For SrCaTi2O6 (P4/mmm), we searched for the pressure yielding a volume per atom of 11.68 Å³ within 0.02 Å³, with each run calculated at the PET-OMat-S level in UPET 0.3.1. Runs can be carried out only at 0, 2.5, 5 and 7.5 GPa, with no intermediate settings.

Starting at 0 GPa, we obtain 12.01 Å³.

It is known that pressure lowers the volume per atom. As the value reached so far is too high, the search moves to the side this points to, where 5 GPa gives 11.68 Å³.

The result lies close enough to 11.68 Å³ to fall within the tolerance, and no further runs are needed.